We're searching for the biaxial strain in the (111) plane that gives SiPbO3 (cubic perovskite) a maximum zone-centre phonon frequency without LO shift of 570 cm⁻¹, plus or minus 3 cm⁻¹, by running PBE in Quantum ESPRESSO 7.5 at several settings. We can only run the calculation at a fixed set of settings, namely -1.6, -0.8, 0, +0.8 and +1.6 %.

Starting at 0 %, the result is 524 cm⁻¹. We're below the target, and from one run we can't see which way to go. The next run, at +1.6 %, gives 506 cm⁻¹.

We moved away from the target, so the next run is on the other side, at -0.8 %, giving 547 cm⁻¹. A straight line through the last two results hits the target at roughly -2.15 %. The nearest setting to that is -1.6 %, which gives 572 cm⁻¹. This result is within the tolerance, which ends the search.